This section follows a search for the thickness of a film with (110) faces that brings the net spin moment per atom of AlFe (CsCl type) to 0.607 μB, with a tolerance of 0.020 μB, based on PBE runs in FLEUR. Before these calculations, all structures were relaxed with PBEsol. Runs are available at 4, 6, 8 and 10.1 Å and at no other settings, which means the setting in question can only be one of these.

At 6 Å, the first value obtained is 0.787 μB. This is too high, and since one run alone does not show which way to go, a second run is made at 10.1 Å, giving 0.604 μB. This satisfies the tolerance, and the search is complete.